Among 12 crystals that contain indium, one with a formation energy of -0.800 eV/atom (tolerance 0.070 eV/atom) is sought. The formation energy is calculated candidate by candidate using PBEsol in VASP.

Known values of mean atomic mass for the candidates are as follows.

| candidate | structure | mean atomic mass (u) |
|---|---|---|
| In3Ag5Se4 | Cm | 100 |
| MgIn2GeN4 | I-4 | 48 |
| Li6InAuS4 | R-3 | 40 |
| ScAlIn2O6 | Cm | 40 |
| InSb | Pa-3 | 118 |
| Y3In2Ag | P-3m1 | 101 |
| RbInSe2 | R-3m | 90 |
| YSc3In2P2N4 | C2/m | 48 |
| Ga3InO6 | R3 | 42 |
| In2CuO4 | spinel | 51 |
| Al3InSb2P2 | Fmm2 | 63 |
| Al3InSb2As2 | Pm | 74 |

Earlier results for crystals that contain indium show that those with a higher mean atomic mass mostly have a higher formation energy, which guides the choice of candidate.

1. First, InSb is calculated: -0.015 eV/atom.
2. This is too high, so a crystal with a lower mean atomic mass is tried next: RbInSe2, whose mean atomic mass is 90 u. It gives -0.828 eV/atom.

This crystal is therefore the one that was looked for, and no further candidates need checking.